### Finding the pressure at which WMo (R-3m) reaches a target volume per atom

At which pressure does the volume per atom of WMo (R-3m) reach 15.91 Å³, within 0.03 Å³? Runs with PBE in VASP 6.6.1 answer this. Runs are restricted to 0, 3, 6 and 9 GPa, and the search is confined to these settings.

The search begins at 6 GPa, with a result of 16.07 Å³. It is known that pressure lowers the volume per atom. Because the current value is too high, the next run used 9 GPa and obtained 15.90 Å³.

That result is within the tolerance, and the search stops after two runs. Interpolating between the runs places exactly 15.91 Å³ near 8.82 GPa.